# Screening crystals that contain aluminium by formation energy

Which of 13 crystals that contain aluminium has a formation energy of -0.324 eV/atom, within 0.050 eV/atom? Candidates are calculated one at a time, using PBEsol in the unnamed plane-wave code. Each candidate has a volume per atom from earlier calculations. These are listed below.

<table>
<tr><th>candidate</th><th>structure</th><th>volume per atom (Å³)</th></tr>
<tr><td>Nb2AlC</td><td>P6_3/mmc</td><td>14.3</td></tr>
<tr><td>Al4CoPd4</td><td>Cm</td><td>13.8</td></tr>
<tr><td>AlGaIn2P4</td><td>R3m</td><td>22.8</td></tr>
<tr><td>Ca2TaAlO6</td><td>Fm-3m</td><td>11.2</td></tr>
<tr><td>AlIn4Sb5</td><td>Cm</td><td>33.4</td></tr>
<tr><td>Al2InB3Sb6</td><td>Cm</td><td>24.0</td></tr>
<tr><td>ZrTaAlC</td><td>P6_3mc</td><td>15.4</td></tr>
<tr><td>Al2Ru</td><td>Fddd</td><td>13.7</td></tr>
<tr><td>Sc3Al3Ga5BN12</td><td>P31m</td><td>11.3</td></tr>
<tr><td>Al2SbP</td><td>R3m</td><td>24.5</td></tr>
<tr><td>AlAuSeS</td><td>I2_12_12_1</td><td>22.0</td></tr>
<tr><td>GaAlAs2</td><td>I-42d</td><td>22.8</td></tr>
<tr><td>Al2W2S5O3</td><td>Imm2</td><td>14.9</td></tr>
</table>

Among crystals that contain aluminium, a larger volume per atom mostly goes with a higher formation energy. Earlier results show this. The choice of candidate follows it.

Candidate one is AlAuSeS. Result: -0.518 eV/atom.

The result falls short of the target. So the search moves to a larger volume per atom, picking Al2InB3Sb6 (24.0 Å³). The result is 0.368 eV/atom.

The value lies above the target. A candidate with a smaller volume per atom is needed. AlGaIn2P4, at 22.8 Å³, gives -0.321 eV/atom.

This is the crystal sought. The search ends.